For Li2S (antifluorite), the band gap is to be brought to 4.941 eV, within 0.006 eV, by choosing the pressure. Calculations with G0W0@PBE in VASP 6.6.1 at different settings settle the question. Before these calculations, the structures were relaxed with PBEsol, which is not the method used for the values themselves. Calculations are available only at 0, 1.5, 3 and 6 GPa, so the answer has to be chosen from among these settings.

The search opens with a run at 0 GPa, which gives 4.998 eV. We started at one end of the available settings, and the value there is too high. Only the settings on the opposite side can help, so the next run uses 1.5 GPa and yields 4.974 eV. Drawing a straight line through the last two results, we expect the target near 3.6 GPa. We therefore run at 3 GPa, the closest available setting, and obtain 4.943 eV. This meets the target of 4.941 eV within the tolerance, which ends the search.